### Finding the strain along [110] under uniaxial stress that gives KNaNiF4 (I4mm) a target volume per atom

We want the strain along [110] under uniaxial stress at which KNaNiF4 (I4mm) has a volume per atom of 13.881 Å³, to within 0.009 Å³. The runs use PBEsol in GPAW 26.7.0. The available settings are -2, -1, 0, +1 and +2 %. There are no runs at any other setting.

Starting point: 0 %, which gives 13.836 Å³. Current value: too low. The physics says that stretching a crystal usually gives it more volume, so the next setting is +2 %, and it yields 13.926 Å³. A linear estimate from the last two runs gives about +1.0 %. The closest available setting is +1 %, and it gives 13.880 Å³. That is close enough to 13.881 Å³, within the tolerance, so the search ends after three runs.